# Tuning the maximum zone-centre phonon frequency without LO shift of ZnAu (CsCl type) by pressure

To find the pressure at which ZnAu (CsCl type) had a maximum zone-centre phonon frequency without LO shift of 157.6 cm⁻¹, within 2.0 cm⁻¹, a series of PBEsol calculations was run in the unnamed plane-wave code. Runs could be performed only at 0, 5, 10 and 20 GPa.

At 0 GPa, the first run gave 143.9 cm⁻¹. At the outermost setting the value was too low. This left the settings on one side only, and of these 5 GPa was taken next. It gave 158.4 cm⁻¹. With 158.4 cm⁻¹ at 5 GPa, the target was met, after two runs.